We search among 17 crystals of four elements for one with a density of 11.189 g/cm³ within 0.300 g/cm³, computing one candidate at a time with PET-OMAD-S in UPET. The mean atomic mass is already known for every candidate. The table lists it:

<table>
<tr><th>candidate</th><th>structure</th><th>mean atomic mass (u)</th></tr>
<tr><td>Zn2CdSe2S</td><td>I-4m2</td><td>72.2</td></tr>
<tr><td>Y2Ru2SiGe</td><td>Pmn2_1</td><td>80.1</td></tr>
<tr><td>Al4PS3N</td><td>P-6m2</td><td>27.7</td></tr>
<tr><td>CuRh2N2Cl2</td><td>R3m</td><td>52.6</td></tr>
<tr><td>NaLiAl2Se4</td><td>C222_1</td><td>50.0</td></tr>
<tr><td>Zr4AlInN2</td><td>P-6m2</td><td>66.8</td></tr>
<tr><td>AlGa2InAs4</td><td>P-42m</td><td>72.6</td></tr>
<tr><td>VMoSi3Ge</td><td>Amm2</td><td>50.6</td></tr>
<tr><td>CdCu2SnTe4</td><td>I-4</td><td>108.6</td></tr>
<tr><td>Tl2AgBiCl6</td><td>Fm-3m</td><td>93.8</td></tr>
<tr><td>BaHfIr6Si4</td><td>P6/mmm</td><td>131.8</td></tr>
<tr><td>Ca2TiGeP4</td><td>I-4</td><td>40.6</td></tr>
<tr><td>Al10Sb3As2P5</td><td>Pm</td><td>47.0</td></tr>
<tr><td>CuAgPdBi</td><td>P3m1</td><td>121.7</td></tr>
<tr><td>Ba2LaTaO6</td><td>R-3</td><td>69.1</td></tr>
<tr><td>LiSiBO4</td><td>I-4</td><td>15.7</td></tr>
<tr><td>Mg2Zn2Te3Se</td><td>Fmm2</td><td>80.1</td></tr>
</table>

Earlier results for crystals of four elements show that those with a higher mean atomic mass mostly have a higher density. This guides the choice of the next candidate.

Candidate one is AlGa2InAs4, which yields 5.004 g/cm³.

Too low. Next comes BaHfIr6Si4, with a higher mean atomic mass of 131.8 u. We obtain 13.515 g/cm³.

A straight line through the two latest results points to a mean atomic mass near 115.6 u. Of the candidates left, CuAgPdBi (121.7 u) fits best. It gives 10.985 g/cm³.

The result lies within the tolerance. We take this crystal as the answer and end the search.